The goal is a density of 6.5 g/cm³ for CuI (zinc blende), within 0.1 g/cm³. We vary the pressure and calculate each setting with PBE in VASP. Only 0, 2, 4 and 8 GPa are available as settings for the runs.

The first run, at 0 GPa, gives 5.6 g/cm³. With the value too low, we turn to 4 GPa, because pressure raises the density. This run gives 6.1 g/cm³. A straight line through the last two points meets the target at roughly 7.2 GPa. At 8 GPa, the nearest setting, we get 6.5 g/cm³. The result falls within the tolerance, and we stop after three runs.